A net spin moment per atom of 0.92 μB, within 0.04 μB, is looked for among 9 films that contain iron. Candidates are calculated singly with PBEsol in GPAW. Values of density of states near the Fermi level, known for each candidate from previous calculations, are summarised in the following table.

| candidate | crystal structure | film | DOS within 0.2 eV of the Fermi level (states/eV per atom) |
|---|---|---|---|
| FeCoB2(100) | Pmn2_1 | 9.0 Å | 0.61 |
| BaFe2As2(100) | I4/mmm | 7.8 Å | 0.79 |
| MnGaFeBi(100) | Pmn2_1 | 6.2 Å | 0.72 |
| FeCoMoB4(001) | – | 12 Å, Fe at the surface | 0.35 |
| FeNiPt2(110) | Pmmm | 4.3 Å | 1.19 |
| FeNiB(110) | Fmmm | 7.1 Å | 0.84 |
| Fe3CoB4(001) | – | 8 Å, Co at the surface | 0.70 |
| Fe2Co3Ni3(111) | – | 8 Å, Co at the surface | 0.97 |
| NbZn2Fe(110) | P4/mmm | 3.9 Å | 0.57 |

For films that contain iron, earlier results indicate that the net spin moment per atom is mostly larger when the density of states near the Fermi level is higher. This trend was applied when selecting candidates. The first candidate is Fe2Co3Ni3(111), for which 1.56 μB is obtained. Since the value is too high, a lower density of states near the Fermi level is looked for. FeCoB2(100) (0.61 states/eV per atom) is chosen and gives 0.27 μB. The linear estimate from the last two results is a density of states near the Fermi level of about 0.79 states/eV per atom. The remaining candidate nearest to that is BaFe2As2(100), at 0.79 states/eV per atom, and it gave 0.52 μB. Since the value is too low, a higher density of states near the Fermi level is looked for. FeNiB(110) (0.84 states/eV per atom) is chosen and gives 0.71 μB. Search outcome: no match. According to the guiding rule and the values computed so far, the wanted crystal should have a density of states near the Fermi level in the range 0.84 states/eV per atom to 0.97 states/eV per atom. No candidate left untested falls within this range. The closest value, 0.71 μB, was given by FeNiB(110).